Task: among 10 crystals of space group R-3m that contain sulfur, locate one whose band gap lies within 0.1 eV of 1.6 eV. Each candidate gets its own HSE06 calculation in VASP. The structures come from an earlier relaxation with r2SCAN+rVV10, a different method from the one used here. The table below gives the mean atomic mass, known in advance, for each candidate.

| candidate | mean atomic mass (u) |
|---|---|
| Bi2Te2S | 141 |
| Pb4Sb2Te2S5 | 114 |
| Pb4P2Te2S5 | 100 |
| BS | 21 |
| AlSiS | 29 |
| Pb4Bi2Te2S5 | 128 |
| AlS | 30 |
| Pb4As2Te2S5 | 107 |
| InS | 73 |
| GaS | 51 |

Earlier results for crystals of space group R-3m that contain sulfur show that those with a higher mean atomic mass mostly have a smaller band gap. This guides the choice of candidates.

Starting candidate Pb4Sb2Te2S5. Result: 0.6 eV. Since the value is too low, we try InS, which has a lower mean atomic mass (73 u). Result: 1.6 eV. That settles it. This crystal is the one sought, found after two runs.